Among 16 point defects in crystals that contain oxygen, one was sought with a maximum gap near the Fermi level of 2.446 eV, within 0.200 eV. The LDA calculations, run in Quantum ESPRESSO, took one candidate at a time.

Previous calculations supplied the starting point, namely the change in volume per atom of each candidate, listed here.

```json
[
  {"candidate": "Ta2O5", "crystal structure": "Cmmm", "defect": "20% H", "change in volume (%)": -8.6},
  {"candidate": "ZrSiO4", "crystal structure": "I4_1/amd", "defect": "25% Sc", "change in volume (%)": -0.2},
  {"candidate": "NaCNO", "crystal structure": "R3m", "defect": "Li-doped, cell of 32 atoms", "change in volume (%)": -3.0},
  {"candidate": "AlGaIn2O6", "crystal structure": "P-6m2", "defect": "Cl-doped, cell of 40 atoms", "change in volume (%)": 4.0},
  {"candidate": "SnO2", "crystal structure": "rutile", "defect": "12.5% N, +3% biaxial strain in the (001) plane", "change in volume (%)": 0.9},
  {"candidate": "SiGeO4", "crystal structure": "Cmmm", "defect": "25% Ga, −2.25% biaxial strain in the (001) plane", "change in volume (%)": 0.4},
  {"candidate": "In2Ge2O7", "crystal structure": "C2/m", "defect": "25% Si", "change in volume (%)": -2.6},
  {"candidate": "Y2Si2O7", "crystal structure": "C2/m", "defect": "25% Sc", "change in volume (%)": -3.3},
  {"candidate": "GeO2", "crystal structure": "P4_2/mnm", "defect": "B-doped, cell of 24 atoms", "change in volume (%)": -0.1},
  {"candidate": "SrTiO3", "crystal structure": "I4/mcm", "defect": "16.7% N", "change in volume (%)": 1.9},
  {"candidate": "Ca4P2O", "crystal structure": "Fmmm", "defect": "F-doped, +1.5% biaxial strain in the (110) plane, cell of 35 atoms", "change in volume (%)": 0.1},
  {"candidate": "NbAlO4", "crystal structure": "Cmmm", "defect": "F-doped, cell of 24 atoms", "change in volume (%)": 0.6},
  {"candidate": "Si3SnO8", "crystal structure": "Cmmm", "defect": "12.5% N", "change in volume (%)": 1.8},
  {"candidate": "SrO", "crystal structure": "rock salt", "defect": "N-doped, cell of 32 atoms", "change in volume (%)": 0.6},
  {"candidate": "Li2MnO3", "crystal structure": "C2/m", "defect": "Cd-doped, cell of 36 atoms", "change in volume (%)": 5.5},
  {"candidate": "In2Si2O7", "crystal structure": "C2/m", "defect": "14.3% N", "change in volume (%)": 1.9}
]
```

This rule held for point defects in crystals that contain oxygen in earlier results: those with a larger change in volume per atom mostly had a smaller maximum gap near the Fermi level. It shaped the order of the search.

The calculation for Cd-doped Li2MnO3, the first candidate, gave 1.523 eV. Since the value was below the target, Cl-doped AlGaIn2O6 was tried next, with a smaller change in volume per atom of 4.0 %. The result was 1.802 eV. With the result too low, the next pick was SrTiO3 with 16.7% N, whose change in volume per atom was smaller at 1.9 %. It gave 0.914 eV. With SrTiO3 with 16.7% N, the result drifted away from the target, showing that the change in volume per atom was not the whole story. The search carried on. Since the value was below the target, In2Ge2O7 with 25% Si was tried next, with a smaller change in volume per atom of -2.6 %. The result was 2.481 eV. This settled it: In2Ge2O7 with 25% Si reached 2.481 eV, meeting the target of 2.446 eV after four runs.